The search is among 10 crystals of space group Cmcm. The target is a volume per atom of 20.26 Å³, within 0.40 Å³. Calculations are made singly, with PBE+U in VASP 6.6.1. Known values of mean atomic mass are given for all candidates in the following table.

| candidate | mean atomic mass (u) |
|---|---|
| Cr2AlF9 | 25.16 |
| Rb3VSi2O7 | 36.58 |
| EuInClO2 | 66.85 |
| Na3MnPtO4 | 42.55 |
| Gd3Al2Ge2 | 95.85 |
| MnSO4 | 25.17 |
| CsGdCdTe3 | 130.89 |
| Na4VHgO5 | 38.50 |
| TiTlCoF7 | 44.42 |
| GdRu2GeB | 88.57 |

Earlier results for crystals of space group Cmcm show that those with a higher mean atomic mass mostly have a larger volume per atom. This is used to guide the choice.

The search begins with Na3MnPtO4. It gives 14.50 Å³. The result is too low. A higher mean atomic mass is therefore sought. GdRu2GeB is chosen (88.57 u), and it gives 16.42 Å³. The value is too low. The next candidate, Gd3Al2Ge2, has a higher mean atomic mass (95.85 u). For it, 23.15 Å³ is obtained. The search ends without a match. From the results so far and the search rule, the wanted crystal should have a mean atomic mass between 88.57 u and 95.85 u. No untried candidate falls in this range. The closest result was obtained for Gd3Al2Ge2, at 23.15 Å³.